Among 12 crystals of space group I-4m2, I searched for one with an elastic constant C11 of 128.8 GPa, within 9.0 GPa. The calculations used MACE-MPA-0 in MACE, one candidate per run. From earlier calculations we have the mean nearest-neighbour distance for each candidate:

| candidate | mean nearest-neighbour distance (Å) |
|---|---|
| HfNbSi2O8 | 1.723 |
| MgZn4S5 | 2.372 |
| CrMoB2 | 2.015 |
| FePdB2 | 1.997 |
| YScIn2N4 | 2.289 |
| HfCoPdSi2 | 2.437 |
| Ga5As4P | 2.458 |
| Al5SbAs4 | 2.497 |
| ZrSiO4 | 1.846 |
| Si2Sn | 2.506 |
| Si3GeSn2 | 2.526 |
| Zn4CdS5 | 2.384 |

Among crystals of space group I-4m2, a larger mean nearest-neighbour distance mostly goes with a lower elastic constant C11. That is what earlier results show. It guided my choice here.

The search began with FePdB2. That gives 277.6 GPa.

That is too high. So the next candidate has a larger mean nearest-neighbour distance: YScIn2N4, at 2.289 Å. It gives 265.2 GPa.

Too high, so I picked Si3GeSn2, whose mean nearest-neighbour distance is larger at 2.526 Å. Its result is 107.1 GPa.

A straight line through the last two points suggests a mean nearest-neighbour distance of about 2.493 Å. So I took Al5SbAs4, at 2.497 Å, the closest remaining match. That gives 122.8 GPa.

That matches the target of 128.8 GPa. The search ends with this crystal, after four runs.